**Setting the biaxial strain in the (001) plane to reach a chosen strain normal to the plane in SiGe3O8 (Immm)**

The task is to set the biaxial strain in the (001) plane so that the strain normal to the plane of SiGe3O8 (Immm) is 0.487 %, give or take 0.090 %. We use PBEsol calculations in GPAW. Only the following settings are possible for the runs: -3, -1.5, +1.5 and +3 %.

We start at +3 %. The result is −0.859 %. It is known that a crystal that is stretched in a plane usually gets thinner across it. The current value is too low, so the next setting was +1.5 %. This run gave −0.445 %. A linear estimate from the last two runs gives about −1.9 %. The closest setting we have is −1.5 %. The run there gives 0.477 %. This is within the tolerance of the target, so the search ends.

All the runs described above are listed here in order.

| strain (%) | normal strain (%) |
|---|---|
| 3 | −0.859 |
| 1.5 | −0.445 |
| −1.5 | 0.477 |